We wanted to find the strain along [1-100] under uniaxial stress at which SiC (P3m1) had a maximum zone-centre phonon frequency without LO shift of 920 cm⁻¹, give or take 1 cm⁻¹. For that we ran PBEsol in VASP. Only the settings -2, -1, 0, +1 and +2 % are admissible for the calculations.

Our first try was at 0 %, which came out at 915 cm⁻¹. The value so far was too low. One point could not tell us the direction, so a second run at +1 % was needed, and it gave 909 cm⁻¹. Joining the last two results with a straight line pointed to about -0.8 % for the target. The run at -1 %, the nearest available setting, gave 920 cm⁻¹. This was close enough to 920 cm⁻¹, so no further runs were needed.